The density of FePdB2 (Amm2) should come to 8.18 g/cm³, give or take 0.01 g/cm³. We vary the biaxial strain in the (001) plane and compute the density with PET-OMat-S in UPET. We can only run the calculations at -1.2, 0, +1.2 and +2.4 %.

At 0 %, the first run gives 8.22 g/cm³.

Because stretching a crystal usually lowers its density, a result that is too high calls for a move toward +1.2 %. That run gives 8.15 g/cm³. Between 0 % and +1.2 % there is no further setting to try. Their results enclose the target of 8.18 g/cm³, yet neither meets the tolerance. The best is +1.2 %, at 8.15 g/cm³. A linear estimate puts the target at about +0.7 %.